# Finding the pressure that gives TaNb2CN2 (C2/m) a wanted mean nearest-neighbour distance

Question: what pressure gives TaNb2CN2 (C2/m) a mean nearest-neighbour distance of 2.1955 Å, within 0.0010 Å? Runs at several settings with PBEsol in SIESTA answer it. The available settings are 0, 4, 8 and 12 GPa. Runs at other values are not possible.

The first run, at 12 GPa, gives 2.1723 Å. The value so far is too low. Since pressure usually brings the atoms closer together, the next setting should lie on the side that corrects this, so the next run uses 8 GPa. It gives 2.1795 Å. The linear estimate from the last two runs is about -0.9 GPa. The nearest setting that can be used is 0 GPa. It gives 2.1953 Å. With this, the target 2.1955 Å is met within the tolerance. The search is complete.